We have 11 crystals that contain arsenic and want one with a density of 5.23 g/cm³, give or take 0.10 g/cm³. The density is calculated with HSE06, using VASP, for one crystal at a time. To guide the search we use the mean atomic mass, already known for each candidate and listed below.

```
candidate         mean atomic mass (u)
AlAs (wurtzite)                   51.0
Ga2BAs3 (P3m1)                    62.5
GaAlAs2 (P4/mmm)                  61.6
GaAs (rock salt)                  72.3
BAs (CsCl type)                   42.9
Al3As2N (P3m1)                    40.8
Al7InAs8 (F-43m)                  56.4
GaAs (P4/mmm)                     72.3
SnAs (rock salt)                  96.8
GaAl3As4 (Amm2)                   56.3
SbAs (R3m)                        98.3
```

The search is guided by a trend seen in earlier results for crystals that contain arsenic, where a higher mean atomic mass mostly goes with a higher density.

The first candidate is SbAs, and its density comes out as 6.33 g/cm³.

That is too high, so we turn to a crystal with a lower mean atomic mass: GaAs (rock salt), with 72.3 u. It gives 6.36 g/cm³.

Here the rule of thumb fails: GaAs (rock salt) takes us further from the target. The mean atomic mass alone does not decide the result, but we continue. Since we are above the target, we move to a lower mean atomic mass. The candidate is GaAl3As4 (56.3 u), and it gives 4.09 g/cm³.

Fitting a straight line through the last two points, we aim for a mean atomic mass of about 64.3 u. That leads us to Ga2BAs3 (62.5 u), which gives 5.26 g/cm³.

That is within the tolerance, so this crystal is the one we wanted.